A search for a given minimum direct gap among crystals that contain iodine

The goal is a minimum direct gap of 0.803 eV, within 0.050 eV. There are 8 crystals that contain iodine to choose from, and each is calculated with revPBE+D3(BJ) in CP2K only when needed.

Earlier calculations give the formation energy of each candidate, listed in the table below.

```
candidate    structure  formation energy (eV/atom)
RbNaI2O8          R-3m                      -0.365
Ag5PS4I2          Amm2                      -0.302
TlAsI4            Cmmm                      -0.596
Rb2SnPbI6       P4/mmm                      -1.250
Rb2GeSnIBr5       Pmmm                      -1.354
TlBiI4            Cmmm                      -0.772
CsNaI2O8          R-3m                      -0.372
TlSbI4            Cmmm                      -0.694
```

The choice is guided by earlier results for crystals that contain iodine, where a larger minimum direct gap is mostly found together with a higher formation energy.

Starting with Rb2GeSnIBr5, the result is 0.206 eV.

Too low. A higher formation energy is needed, so TlBiI4 (-0.772 eV/atom) is next, giving 1.026 eV.

The result is too high, so the search moves to a lower formation energy. For Rb2SnPbI6, with -1.250 eV/atom, the value is 0.663 eV.

The search ends here with no crystal found. The results and the guiding rule indicate that reaching the target of 0.803 eV would need a formation energy between -1.250 eV/atom and -0.772 eV/atom. None of the remaining candidates has a formation energy in that interval. Closest was Rb2SnPbI6, at 0.663 eV.